**Setting biaxial strain in the (001) plane so that InSbTe2Se (Imm2) has the wanted density**

PBEsol calculations in VASP are used to find the biaxial strain in the (001) plane at which InSbTe2Se (Imm2) has a density of 6.76 g/cm³, to within 0.01 g/cm³. The available settings are -1.2, 0, +1.2 and +2.4 %, and no runs can be made at other values.

At +1.2 % the calculation gives 6.58 g/cm³. The last result is too low, and stretching a crystal usually lowers its density. The next run therefore uses 0 % and gives 6.67 g/cm³.

The last two points put the target near −1.2 % on a straight line. Run at −1.2 %, the nearest available, gives 6.76 g/cm³. This meets the target within the tolerance, and no further runs are needed.